Quantum ESPRESSO calculations with PW91 guide the search. The target is a minimum direct gap of 1.72 eV for Y3BePS4 (P-43m), within 0.02 eV. We vary the biaxial strain in the (001) plane. Our data set gives results at -4.5, -3, -1.5 and 0 % only.

Run one uses -1.5 % and yields 1.62 eV. We fall short of the target. A second run at 0 % shows the direction. It gives 1.72 eV. The result is within the tolerance, so no further run is needed.